At which biaxial strain in the (001) plane does the density of KIn2SbC (P4mm) reach 4.603 g/cm³, within 0.008 g/cm³? Calculations with PBE in Quantum ESPRESSO answer this. The choice is limited to -1.5, 0, +1.5 and +3 %, since runs are possible only there.

The first result, at +3 %, is 4.452 g/cm³. The value so far is too low. Since stretching a crystal usually lowers its density, the next setting is 0 %, which gives 4.568 g/cm³.

By a straight line through the last two points the target lies at about -0.9 %. The run at -1.5 %, nearest to it, gives 4.607 g/cm³. This is within the tolerance, so the search ends after three runs.